At which pressure does Y2GaInO6 (R3) reach a band gap of 3.679 eV, within 0.010 eV? r2SCAN calculations in VASP 6.6.1 answer this. Only the settings 0, 4, 8, 12 and 16 GPa are available for runs.

A first run at 0 GPa yields 3.470 eV.

With the extreme setting the value is too low, which leaves settings on one side only. 4 GPa comes next and gives 3.583 eV.

A straight line through the last two runs reaches the target near 7.4 GPa. The nearest available setting, 8 GPa, gives 3.673 eV.

The result is close enough to 3.679 eV, so the search is complete after three runs.